Which of 11 point defects in crystals that contain oxygen has a change in volume per atom of 4.1 %, within 0.2 %? The change in volume per atom is calculated for one candidate at a time with SevenNet-l3i5 in SevenNet. The distance to the site's neighbours of each candidate is known from earlier calculations and is listed in the following table.

\begin{tabular}{lrrr}
\hline
candidate & crystal structure & defect & mean distance to neighbours (Å) \\
\hline
CoPtO2 & R-3m & Au-doped, cell of 28 atoms & 2.0914 \\
Ta2O5 & Cmmm & F-doped, cell of 28 atoms & 2.0433 \\
Al2O3 & R-3c & Cl-doped, cell of 40 atoms & 2.2108 \\
GaCuO2 & P6\_3/mmc & 12.5\% Zn & 2.0964 \\
ScAlO3 & R3c & 25\% Pb & 2.3441 \\
K2O & antifluorite & F-doped, cell of 24 atoms & 2.9008 \\
Ba3ZrTi2O9 & Cmm2 & N-doped, cell of 30 atoms & 1.9799 \\
LuScTa2O8 & P2 & Ir-doped, cell of 24 atoms & 2.0040 \\
Li3BiO4 & P2/c & 6.25\% F & 2.2544 \\
SrCa2Cu3O6 & Cmmm & Cl-doped, cell of 24 atoms & 2.2300 \\
ZrHf3O8 & P-4m2 & Ge-doped, cell of 24 atoms & 1.9567 \\
\hline
\end{tabular}

Earlier results for point defects in crystals that contain oxygen show a tendency for the change in volume per atom to be larger when the distance to the site's neighbours is larger. This is used to guide the selection. A first calculation for ScAlO3 with 25% Pb yields 11.5 %. This is too high, so a crystal with a smaller distance to the site's neighbours comes next: Ge-doped ZrHf3O8, whose distance to the site's neighbours is 1.9567 Å. It gives -3.0 %. From the last two results, a linear estimate suggests a distance to the site's neighbours of about 2.1464 Å. We therefore calculate GaCuO2 with 12.5% Zn, whose distance to the site's neighbours of 2.0964 Å is the closest left, and obtain 0.6 %. A linear estimate from the last two results places the target near a distance to the site's neighbours of 2.2322 Å. The closest remaining candidate is Cl-doped SrCa2Cu3O6 (2.2300 Å), which yields 5.5 %. A straight line through the last two results puts the target at a distance to the site's neighbours of about 2.1918 Å. Of the crystals left, Cl-doped Al2O3 comes nearest, with 2.2108 Å, and gives 4.0 %. This crystal is therefore the one that was sought, and the search ends after five runs.